We are looking for a crystal among 13 crystals of four elements whose shear modulus is 77.77 GPa to within 5.00 GPa. The shear modulus is calculated for one candidate after another, using PBEsol in VASP. The table below lists the mean nearest-neighbour distance for each candidate, taken from earlier calculations.

| candidate | mean nearest-neighbour distance (Å) |
|---|---|
| Lu3YPt4Sb4 (P-43m) | 2.794 |
| SrCd2SbP (P3m1) | 2.814 |
| Zr4Zn3SnO12 (Im-3) | 2.081 |
| K2TaAsO6 (Fm-3m) | 2.047 |
| Cd4TeSeS2 (I-42m) | 2.591 |
| HfTiNi2Sn2 (P-4m2) | 2.573 |
| Mg4CdSe3S2 (I-4m2) | 2.511 |
| Cd4HgSe4S (R3m) | 2.606 |
| Na2Mg2CS (P4mm) | 2.444 |
| AlIn2As2P (I-4m2) | 2.511 |
| Mg2TiSiO6 (Cm) | 1.778 |
| BaCaZr2O6 (Pmm2) | 2.161 |
| Al10GaInN12 (C2/m) | 1.998 |

Among crystals of four elements, earlier results show that the shear modulus is mostly lower when the mean nearest-neighbour distance is larger. This guided which candidate we tried.

We begin the search with Na2Mg2CS and obtain a shear modulus of 23.96 GPa. This is too low, so we next take a crystal with a smaller mean nearest-neighbour distance: Zr4Zn3SnO12, whose mean nearest-neighbour distance is 2.081 Å. It gives 77.76 GPa. With this result the crystal meets the requirement, and the search stops.